Looking through crystals of space group P-3m1 that contain selenium for the right mean nearest-neighbour distance

Which of these 11 crystals of space group P-3m1 that contain selenium has a mean nearest-neighbour distance of 2.57 Å, within 0.01 Å? I calculated the mean nearest-neighbour distance one candidate at a time with rev-vdW-DF2 in VASP. Known mean atomic mass for all candidates:

```
candidate     mean atomic mass (u)
Mg2In2Te2Se3                 85.60
Ti2PtSe2S4                   64.11
ReSnSe4                     103.47
Zr3Se4S2                     72.63
VPt2Se6                     101.66
Sb2Se3                       96.09
Al2SeS2                      39.41
VSnSe2S2                     65.29
NbMoSe4                      84.12
ZrVSe2S2                     60.70
ZrTaSe4                      98.01
```

Among crystals of space group P-3m1 that contain selenium, a higher mean atomic mass has mostly gone with a larger mean nearest-neighbour distance in earlier results, so the search uses that as a guide.

The first run is for Al2SeS2: 2.28 Å.

Too low. Going to a higher mean atomic mass, I picked NbMoSe4 (84.12 u), which gives 2.57 Å.

This crystal fits the target of 2.57 Å. The search ends here.